Elastic constant C11 among crystals that contain copper

The aim is to identify, among 12 crystals that contain copper, a crystal whose elastic constant C11 is 261 GPa within 5 GPa. Calculations with EAM in LAMMPS are performed on one candidate at a time.

Previous calculations have established the volume per atom of each candidate, and these values are summarized in the table.

| candidate | volume per atom (Å³) |
|---|---|
| TiCoNiCu (P4mm) | 12.9 |
| TaAl5CuW (P4/mmm) | 16.1 |
| Ni3Cu4 (I4/mmm) | 11.5 |
| Al4Cu (R-3m) | 15.7 |
| CoCu8 (I4/mmm) | 11.8 |
| Co2Ni2CuPd (P3m1) | 12.0 |
| TiAlCuPt (F-43m) | 15.1 |
| TiAlCu2 (P4/mmm) | 14.6 |
| CoCu (P-3m1) | 11.5 |
| CoCu2Ag (R3m) | 13.3 |
| Co2NiCu (R3m) | 11.2 |
| CoCu3 (P-6m2) | 11.8 |

Earlier results for crystals that contain copper show that those with a larger volume per atom mostly have a lower elastic constant C11, and this tendency guides the choice of candidates.

The first candidate is CoCu2Ag, and its elastic constant C11 comes out at 183 GPa. As the result is too low, Co2NiCu is chosen next, its volume per atom of 11.2 Å³ being smaller. It produces 278 GPa. The value lies above the target. The next candidate is therefore CoCu8, with a larger volume per atom of 11.8 Å³, and its calculation yields 223 GPa. The value lies below the target. The next candidate is therefore Ni3Cu4, with a smaller volume per atom of 11.5 Å³, and its calculation yields 260 GPa. This crystal thus satisfies the condition of the search, which ends here.